## Search over strain along [001] under uniaxial stress for a target volume per atom of CsSrH3 (cubic perovskite)

The question addressed is at which strain along [001] under uniaxial stress the volume per atom of CsSrH3 (cubic perovskite) reaches 22.210 Å³, within 0.030 Å³. This is answered by PBEsol calculations in CP2K 2026.2. The runs are limited to -1, 0, +1 and +2 %, and no other settings can be calculated.

A first run was made at 0 %, giving 22.370 Å³. The value obtained so far is too high. Since stretching a crystal usually gives it more volume, the next run is made with -1 %, which gives 22.205 Å³. This agrees with the target of 22.210 Å³ within the tolerance. The search is therefore completed, after two runs. From interpolation between the runs, exactly 22.210 Å³ is estimated to occur at about -0.97 %.